Finding the strain along [0001] under uniaxial stress that gives Mn3CoSi4 (R3) a chosen density

We want the strain along [0001] under uniaxial stress at which Mn3CoSi4 (R3) has a density of 6.195 g/cm³. A deviation of up to 0.005 g/cm³ is acceptable. The calculations use PBE in VASP 6.6.1. Runs are available only at -3, -2, -1 and 0 %.

We begin at 0 %. The result is 6.163 g/cm³. So far the value is too low. We know that stretching a crystal usually lowers its density. The search therefore moves to -2 %. The result is 6.230 g/cm³.

By a linear estimate, the target lies at about -1.0 %. The nearest setting available is -1 %, which yields 6.197 g/cm³. This meets the target within the tolerance. The search took three runs.